Which strain along [010] under uniaxial stress gives FeNiB (Ima2) a maximum atomic spin moment of 2.076 μB, to within 0.006 μB? Runs with LDA in CP2K 2026.2 settle the question. Before these calculations, another method, PBEsol, relaxed the structures. For this task, you pick your runs from -2.4, -1.2, 0, +1.2 and +2.4 % and from nothing else.

At 0 %, the first calculation yields 2.050 μB.
This lies too low. To learn which way the value moves, a second run at +2.4 % follows, giving 2.104 μB.
A straight line through the last two runs reaches the target at about +1.2 %. The nearest available setting is +1.2 %, which gives 2.077 μB.
This lies within the tolerance, so the search stops.